Matching a wanted Young's modulus among crystals of space group R-3m that contain copper

Can one of 12 crystals of space group R-3m that contain copper reach a Young's modulus of 176.90 GPa? A match within 4.00 GPa counts. We test candidates one after another with EAM, run in LAMMPS 22 Jul 2025. For each candidate, the volume per atom comes from earlier calculations. They are listed here.

| candidate | volume per atom (Å³) |
|---|---|
| FeCu | 11.8 |
| Mg2Cu3Au | 16.1 |
| Fe5Cu3 | 11.9 |
| Co2NiCu | 11.2 |
| Cu2AgPt | 13.9 |
| Co5Cu3 | 11.4 |
| Ni5Cu3 | 11.2 |
| CoNi2Cu2 | 11.3 |
| CoCu2Ag | 13.4 |
| Al4Cu | 15.7 |
| Cu6Au | 12.8 |
| Ta7Cu6 | 14.9 |

The choice follows a trend seen in earlier results for crystals of space group R-3m that contain copper. In these crystals, the Young's modulus mostly falls as the volume per atom rises. A larger volume per atom usually means a lower Young's modulus. Al4Cu comes first. It gives 84.59 GPa. The result is below the target. We turn to a crystal with a smaller volume per atom: Fe5Cu3, at 11.9 Å³. Its result is 91.32 GPa. Too low. Ni5Cu3 has a smaller volume per atom, namely 11.2 Å³, so it comes next. It gives 203.58 GPa. A straight line through the last two results puts the target at a volume per atom of about 11.4 Å³. Of the crystals left, Co5Cu3 comes closest, at 11.4 Å³. It gives 165.02 GPa. That is too low. So the next crystal should have a smaller volume per atom. We pick CoNi2Cu2, with 11.3 Å³. It gives 178.92 GPa. So the search has found its crystal. It took five runs.